Screening crystals that contain bromine for a chosen value of band gap

The task is to find which of 10 crystals that contain bromine has a band gap of 4.275 eV, within 0.100 eV. The band gap is calculated for one candidate at a time, with PW91 in FLEUR MaX-R8.1. The geometries were taken from an earlier relaxation with PBEsol, a method different from the one used here.

For each candidate, the mean atomic mass is known in advance, as the following table shows.

\begin{tabular}{lr}
\hline
candidate & mean atomic mass (u) \\
\hline
Rb2SnBr6 (Fm-3m) & 85 \\
Cs2NaYBr6 (Fm-3m) & 86 \\
K2BrCl (P4/mmm) & 48 \\
Cs2SnBr6 (Fm-3m) & 96 \\
Na3LiBr4 (Pm-3m) & 49 \\
LiBr (rock salt) & 43 \\
Ag2AuBr3 (P-3m1) & 109 \\
K2SnBr6 (Fm-3m) & 75 \\
BaNa4S2Br2 (P4/mmm) & 50 \\
Cs2YInBr6 (Fm-3m) & 95 \\
\hline
\end{tabular}

To decide which candidate to try, we rely on earlier results for crystals that contain bromine, in which those with a higher mean atomic mass mostly have a smaller band gap. We start with LiBr and obtain a band gap of 5.148 eV. Since the result is above the target, we turn to a crystal with a higher mean atomic mass, namely BaNa4S2Br2 (50 u). It gives 2.236 eV. Taking the last two results as points on a straight line places the target at a mean atomic mass near 45 u. With 48 u, K2BrCl is the nearest remaining candidate. It gives 4.848 eV. That is too high, so the next candidate should have a higher mean atomic mass: Na3LiBr4, with 49 u, which gives 4.346 eV. This crystal satisfies the target of 4.275 eV, which ends the search.